A band gap of 1.15 eV, within 0.08 eV, is wanted from one of 15 crystals that contain nitrogen. Calculations with PBEsol in VASP test the candidates one after another.

The mean nearest-neighbour distance of every candidate is known from earlier calculations. The table lists them.

```
candidate          mean nearest-neighbour distance (Å)
Sc3AlIn2N6 (Pmm2)                                 2.20
TiZnN2 (P3m1)                                     1.97
Sc2GaAsN4 (Pm)                                    1.94
SrC2N2O2 (C2/c)                                   1.40
ScGa2InN4 (P1)                                    1.99
ZrTi2N3 (P-3m1)                                   2.15
Zn4SiGe2SnN8 (P1)                                 1.88
GaIn7N8 (P3m1)                                    2.11
Sc2AlBN4 (R3m)                                    2.05
ZrTaW4N6 (P3m1)                                   2.16
CuCNO (P6_3mc)                                    1.35
Zr3Ge3N8 (R-3m)                                   2.04
YAl2GaN4 (Cm)                                     1.94
Zr2HfAlN4 (Pmm2)                                  2.16
Zr4PN3 (Pm-3m)                                    2.38
```

A guide for crystals that contain nitrogen: when the mean nearest-neighbour distance is larger, the band gap is mostly smaller. Earlier results show this.

1. First comes ScGa2InN4, with a result of 1.66 eV.
2. This lies above the target. We move to a larger mean nearest-neighbour distance and pick Sc2AlBN4 (2.05 Å). It gives 0.00 eV.
3. This lies below the target. We move to a smaller mean nearest-neighbour distance and pick Zr3Ge3N8 (2.04 Å). It gives 1.14 eV.

This crystal fits. No further candidate is needed.